At which strain along [1-100] under uniaxial stress does SiC (P-6m2) attain a volume per atom of 13.933 Å³, within a tolerance of 0.020 Å³? Calculations with r2SCAN+rVV10 in VASP 6.6.1 are used to answer this. Calculations are available only at the following settings: -2, -1, 0, +1 and +2 %.

Starting at 0 %, the value obtained is 14.012 Å³. With the value too high, the relation that stretching a crystal usually gives it more volume determines the side on which to continue. The run at −1 % returns 13.921 Å³. As this lies within the tolerance, the search terminates here. Interpolation between the calculated points places the exact value of 13.933 Å³ at approximately −0.87 %.